At which biaxial strain in the (001) plane does BaSrZrTiO6 (F-43m) reach a mean nearest-neighbour distance of 2.1555 Å, within 0.0020 Å? We determine this by MACE-MPA-0 calculations with MACE. No settings other than -2, -1, 0, +1 and +2 % can be used for a run.

We start at 0 % and obtain 2.1849 Å. Known from physics: stretching a crystal usually moves its atoms apart. With the current value too high, the search moves to -1 % and obtains 2.1697 Å. A straight line through the two latest points gives about -1.9 %. We run the nearest available setting, -2 %, and get 2.1547 Å. The result is within the tolerance, which completes the search. In total we made three runs.